For Li2SnO3 (Cmc2_1), the share of O replaced by S that brings the maximum zone-centre vibration frequency to 636.46 cm⁻¹ within 7.00 cm⁻¹ was sought through calculations with MACE-MPA-0+D3(BJ) in MACE. Only the values 16.7, 66.7, 83.3 and 100 % can be sampled in the calculations.

Initially, a value of 617.08 cm⁻¹ was obtained at 66.7 %. As the value was too low and the direction of change was not yet known, a second run was made at 100 %. It gave 408.43 cm⁻¹. Since the last step led away from the target, the setting was changed to 16.7 %, on the other side, yielding 635.75 cm⁻¹. The target of 636.46 cm⁻¹ was thus met within the tolerance, and no further runs were made.